Which of the crystals of four elements meets the maximum zone-centre phonon frequency without LO shift requirement

We calculate the maximum zone-centre phonon frequency without LO shift of 12 crystals of four elements one by one with PBEsol in VASP until one lands within 20 cm⁻¹ of 720 cm⁻¹. For each candidate, the bulk modulus is known from earlier calculations and appears in the following table.

| candidate | bulk modulus (GPa) |
|---|---|
| AlGaIn2O4 (P-3m1) | 152.99 |
| AlAgAs2P2 (C2) | 58.49 |
| AlGa2InAs4 (I-42m) | 65.94 |
| TaAu3Te2Se2 (Cmm2) | 33.49 |
| Li2ZnSnS4 (I-42m) | 45.19 |
| Sb2TeSeS (P2_1/m) | 27.78 |
| AgBiTeO (P4/nmm) | 75.96 |
| Hf4NbC3N2 (Imm2) | 277.29 |
| GaBPN (P3m1) | 166.83 |
| TiPbBi2O6 (R3) | 85.85 |
| BaSc2TiO6 (Imm2) | 136.95 |
| YAl2GaN4 (Cm) | 160.57 |

Earlier results show a trend within crystals of four elements. A higher bulk modulus mostly comes with a higher maximum zone-centre phonon frequency without LO shift, which points to the next candidate. The first calculation, for AlGaIn2O4, returns a maximum zone-centre phonon frequency without LO shift of 697 cm⁻¹. The value undershoots, so we select YAl2GaN4, whose bulk modulus of 160.57 GPa is higher. This gives 719 cm⁻¹. That value meets the target, which identifies this crystal and ends the search.